It is asked at which biaxial strain in the (001) plane the volume per atom of BiSb3Te4S2 (R3m) reaches 28.73 Å³, within 0.06 Å³. The question is answered by calculations with PBE+D3(BJ) in VASP. The settings open to calculation are restricted to -2.4, -1.2, 0, +1.2 and +2.4 %.

The search is begun at +2.4 %, where 29.65 Å³ is obtained. The value obtained so far is too high. Since stretching a crystal usually gives it more volume, the next run is made at 0 %, which gives 29.07 Å³. A straight line through the last two runs reaches the target at about -1.4 %. The nearest available setting is -1.2 %, which gives 28.76 Å³. This is within the tolerance, and the search ends.

A summary of every run described so far is provided below, with the runs listed in the order in which they were made.

| strain (%) | volume per atom (Å³) |
|---|---|
| 2.4 | 29.65 |
| 0 | 29.07 |
| -1.2 | 28.76 |